This exercise finds the pressure giving NbN (NiAs type) a product of resistivity and mean free path of 20.5 ×10⁻¹⁶ Ω m², within 0.1 ×10⁻¹⁶ Ω m². All runs are PBE calculations in Quantum ESPRESSO. The calculations can be set up for the following settings and no others: 0, 5, 10, 15 and 20 GPa.

The search begins at 0 GPa, with a result of 21.9 ×10⁻¹⁶ Ω m². The first result, taken at an end of the range, was too high. This leaves only one direction open. Running with 5 GPa gives 21.5 ×10⁻¹⁶ Ω m². The last step went the right way but not far enough. The next run, at 15 GPa, gives 20.9 ×10⁻¹⁶ Ω m². The last two runs define a line that meets the target near 21.7 GPa. Running at 20 GPa, the nearest setting, gives 20.5 ×10⁻¹⁶ Ω m². The value is close enough to the target, so the search ends after four runs.